The question here is at which biaxial strain in the (111) plane the volume per atom of AlSb (zinc blende) comes to 30.092 Å³, to within 0.100 Å³. Calculations with r2SCAN in GPAW 26.7.0 are used to find it. Only the following settings can be computed: 0, +1.5, +3 and +4.5 %.

We begin at +4.5 %, which gives 31.405 Å³. We know that stretching a crystal usually gives it more volume. With the current value too high, this points to +1.5 % as the next setting, and the run there gives 30.037 Å³. Since this falls within the tolerance, the search ends after two runs.